We look for the pressure that brings the change in volume per atom of Rb (bcc) to −47.85 %, within 1.00 %, calculating each setting with PBEsol in the unnamed plane-wave code. Only the settings 1.5, 3, 4.5 and 6 GPa are available, so the search is limited to these values.

First setting: 3 GPa. Result: −36.18 %.

That is too high. One run does not show which way to go, so a second run follows at 1.5 GPa. It gives −25.56 %.

A linear estimate based on the last two runs gives 4.6 GPa. Next is 4.5 GPa, the closest available setting, with a result of −42.93 %.

A straight line through the last two runs reaches the target at about 5.3 GPa. The nearest available setting is 6 GPa, which gives −47.81 %.

The value lies within the tolerance of the target, so no further runs are needed.